Target: volume per atom of In2CS (P3m1) equal to 21.348 Å³, tolerance 0.050 Å³. Variable: biaxial strain in the (0001) plane. Method: MACE-MPA-0. Program: MACE. Runs are available only at the following settings: -1, 0, +1 and +2 %.

Starting at 0 %, the result is 20.994 Å³.

The current result is too low. It is known that stretching a crystal usually gives it more volume. Accordingly, +1 % is chosen next. Result: 21.334 Å³.

At +1 %, with 21.334 Å³, the condition is fulfilled, and the search ends after two runs.